We want a crystal with a longitudinal speed of sound of 4.48 km/s, to within 0.10 km/s, from a list of 12 crystals of space group R-3m. The calculations, with r2SCAN in VASP, go one candidate at a time. The table below gives the mean nearest-neighbour distance for each candidate, taken from earlier calculations.

| candidate | mean nearest-neighbour distance (Å) |
|---|---|
| MnS | 2.5829 |
| AgInTe2 | 3.0000 |
| CoPdO2 | 1.9218 |
| ScTlSe2 | 2.8725 |
| TaPd | 2.8498 |
| MnPt | 2.6977 |
| LaTlSe2 | 3.1111 |
| YTlSe2 | 2.9908 |
| NbPt | 2.8401 |
| CoPtO2 | 1.9241 |
| AlPt | 2.6250 |
| RhPb | 2.7967 |

Earlier results for crystals of space group R-3m show that those with a larger mean nearest-neighbour distance mostly have a lower longitudinal speed of sound. This trend guides the choice among the candidates.

1. Starting with MnS, we find a longitudinal speed of sound of 5.89 km/s.
2. Too high, so we move to a larger mean nearest-neighbour distance. The choice is YTlSe2, whose mean nearest-neighbour distance is 2.9908 Å, and its result is 3.47 km/s.
3. Joining the last two results with a straight line points to a mean nearest-neighbour distance near 2.8206 Å. The closest remaining candidate is NbPt, at 2.8401 Å, which yields 4.80 km/s.
4. A straight line through the last two results puts the target at a mean nearest-neighbour distance of about 2.8764 Å. Of the candidates left, ScTlSe2 comes nearest (2.8725 Å), and it gives 3.65 km/s.
5. Too low, so we move to a smaller mean nearest-neighbour distance. The choice is TaPd, whose mean nearest-neighbour distance is 2.8498 Å, and its result is 4.49 km/s.

The value now falls within the accepted range around the target, so this is the crystal the search was after.